### Finding the pressure that gives ZrSiS4 (I4_1/amd) a target lattice parameter a

At which pressure does the lattice parameter a of ZrSiS4 (I4_1/amd) come to 8.0938 Å, within 0.0070 Å? We answer this with PBEsol calculations in Quantum ESPRESSO. Runs are available at 0, 1, 2 and 4 GPa and at no other setting.

The first run, at 0 GPa, gives 8.2385 Å. With the value too high, the study turns to the side that the physics favours, because pressure usually shortens the lattice parameters. It runs 1 GPa and obtains 8.1995 Å. Drawing a straight line through the last two results places the target near 3.7 GPa. We take 4 GPa, the nearest setting we can use, and obtain 8.0987 Å. That meets the target of 8.0938 Å within the tolerance, and the search stops after three runs.